We searched 11 crystals of three elements for one with a minimum direct gap of 6.5 eV (within 0.1 eV). Candidates were calculated one after another with r2SCAN0 in VASP. Structure relaxation had been done in advance, with PBEsol.

The table below gives the known mean atomic mass of each candidate.

| candidate | structure | mean atomic mass (u) |
|---|---|---|
| SnSiO4 | P2 | 35.1 |
| NaScO2 | I4_1/amd | 25.0 |
| SiGeO4 | Cmmm | 27.5 |
| Sc3InN4 | Cmmm | 38.2 |
| YAlN2 | C2/m | 36.0 |
| Zn3CdTe4 | P-43m | 102.4 |
| TiSiO4 | P2 | 23.3 |
| AlBP2 | P-4m2 | 24.9 |
| ScTaO4 | P-4m2 | 48.3 |
| SrMg2As2 | P-3m1 | 57.2 |
| ZnCdTe2 | P-4m2 | 108.2 |

Earlier results had shown that, for crystals of three elements, the mean atomic mass and minimum direct gap mostly move in opposite directions, a higher mean atomic mass going with a smaller minimum direct gap. This informed the choice.

A first calculation for TiSiO4 gave 6.9 eV.

Too high. The next candidate, SiGeO4, had a higher mean atomic mass of 27.5 u and came out at 6.4 eV.

It was within the tolerance, so this crystal was the one sought and the search stopped.